# The defect formation energy of hafnium interstitials and the search for a match

There are 9 hafnium interstitials to choose from. We want one with a defect formation energy of 2.008 eV, give or take 0.300 eV. Each candidate is calculated in turn with PET-OMat-S in UPET.

For each candidate, the maximum shift of a host atom comes from earlier calculations. They are listed here.

```json
[
  {"candidate": "ZrHfCN", "crystal structure": "R3m", "defect": "Hf interstitial, cell of 29 atoms", "max. shift of a host atom (Å)": 0.52},
  {"candidate": "Zr4HfC2N3", "crystal structure": "R-3m", "defect": "Hf interstitial, cell of 31 atoms", "max. shift of a host atom (Å)": 0.65},
  {"candidate": "Ba2ZrHfO6", "crystal structure": "Fm-3m", "defect": "Hf interstitial, cell of 41 atoms", "max. shift of a host atom (Å)": 0.60},
  {"candidate": "Hf2TiNiSi8", "crystal structure": "Pm", "defect": "Hf interstitial, cell of 25 atoms", "max. shift of a host atom (Å)": 1.35},
  {"candidate": "HfH2", "crystal structure": "I4/mmm", "defect": "Hf interstitial, cell of 25 atoms", "max. shift of a host atom (Å)": 1.08},
  {"candidate": "HfGe2", "crystal structure": "Cmcm", "defect": "Hf interstitial, cell of 31 atoms", "max. shift of a host atom (Å)": 0.52},
  {"candidate": "ZrHfC2", "crystal structure": "R-3m", "defect": "Hf interstitial, cell of 29 atoms", "max. shift of a host atom (Å)": 0.46},
  {"candidate": "HfPtBi", "crystal structure": "I4mm", "defect": "Hf interstitial, cell of 28 atoms", "max. shift of a host atom (Å)": 1.64},
  {"candidate": "YZr2Hf", "crystal structure": "P3m1", "defect": "Hf interstitial, cell of 49 atoms", "max. shift of a host atom (Å)": 2.34}
]
```

For hafnium interstitials, earlier results point one way. When the maximum shift of a host atom is larger, the defect formation energy is mostly lower. That helps decide which candidate to try.

1. The Hf interstitial in Ba2ZrHfO6 comes first. It gives 7.633 eV.
2. The result is above the target. We turn to a crystal with a larger maximum shift of a host atom: the Hf interstitial in Hf2TiNiSi8, at 1.35 Å. Its result is 2.081 eV.

That is close enough to 2.008 eV. The search among the crystals ends here.